## Finding a target electron affinity among films that contain selenium

We search among 13 films that contain selenium for one with an electron affinity of 3.26 eV. A difference of 0.07 eV is allowed. Each candidate is calculated in turn with HSE06 in the unnamed code. The crystal structures were relaxed beforehand with PBEsol.

Earlier calculations give the band gap of each candidate. The table below lists them.

```
candidate	crystal structure	film	band gap (eV)
Hg3SeS2(010)	Cm	12.6 Å	1.1
Sr2SeO3(100)	–	10 Å, Se at the surface	2.7
La5Bi5Se2O18(001)	–	10 Å, Se at the surface	0.9
Ga2HgSe2(010)	C2/m	7.5 Å	1.0
Ti2SeO3(001)	–	9 Å, Se at the surface	2.7
Hg2TeSe(11-20)	P3m1	11.2 Å	1.1
CdPbSeS(11-20)	R3m	8.3 Å	2.4
NaAuSe(11-20)	P6_3/mmc	8.8 Å	3.0
Cu4SeO(110)	P-43m	13.2 Å	1.4
GaCuSe2(110)	I-42d	17.7 Å	1.8
ZnHgTeSe(11-20)	R3m	6.5 Å	1.8
Zr2Ge4SeO11(10-11)	–	12 Å, Se at the surface	3.5
Cs2NbCuSe4(100)	Fddd	5.7 Å	1.2
```

Among films that contain selenium, a larger band gap mostly goes with a smaller electron affinity. Earlier results show this. It guides our choice.

We start with ZnHgTeSe(11-20). The result is 3.94 eV. The result is too high. A crystal with a larger band gap should help. We choose Sr2SeO3(100), at 2.7 eV, and get 3.07 eV. A linear estimate through the two most recent results gives a band gap of about 2.5 eV. Of the candidates still available, CdPbSeS(11-20) lies nearest at 2.4 eV, and its result is 3.28 eV. It is within the tolerance, so the search ends with this crystal.